We look for the strain along [001] under uniaxial stress that brings the volume per atom of SrCaRu2O6 (Amm2) to 11.448 Å³, within 0.007 Å³, using PBEsol calculations in VASP. Each candidate setting must come from this list: -0.8, 0, +0.8 and +1.6 %.

Starting at 0 %, we get 11.407 Å³.

So far the result is too low, and physics points the way: stretching a crystal usually gives it more volume. The search therefore tries +0.8 % and obtains 11.452 Å³.

This one is within the tolerance, and the search finishes.

If we interpolate between the runs, the setting for exactly 11.448 Å³ is about +0.729 %.